**Search over biaxial strain in the (001) plane for a chosen density of LaPd3 (Cu3Au type)**

This section searches for the biaxial strain in the (001) plane at which LaPd3 (Cu3Au type) has a density of 10.514 g/cm³, within 0.020 g/cm³. The runs use PET-MAD-S 1.6 in UPET. No values are stored for settings other than -3, -2, -1 and 0 %.

The search opens with a run at -1 %, which gives 10.396 g/cm³. So far the result is too low, and stretching a crystal usually lowers its density. This points to -3 % as the next setting. It gives 10.646 g/cm³. By a linear estimate from the last two runs, the target lies at about -1.9 %. Running at -2 %, the nearest available setting, gives 10.514 g/cm³. With the target of 10.514 g/cm³ met within the tolerance, the search ends.